This search looked for the thickness of a film with (10-10) faces that brought the minimum direct gap of ZnSe (wurtzite) to 2.698 eV, within 0.030 eV, using HSE06@PBE calculations in GPAW. The structures used here had first been relaxed with r2SCAN. Only 3.5, 7, 10.5 and 14 Å were available as settings for the runs.

A first run was made at 14 Å, giving 2.602 eV. The value from the first run, made at the edge of the available settings, was too low. This left settings on one side only. 7 Å came next and gave 2.852 eV. The target was enclosed by the results at 7 Å and 14 Å, and 10.5 Å, lying between them, came next. The value there was 2.693 eV. That value was close enough to 2.698 eV, and the search stopped there, having taken three runs.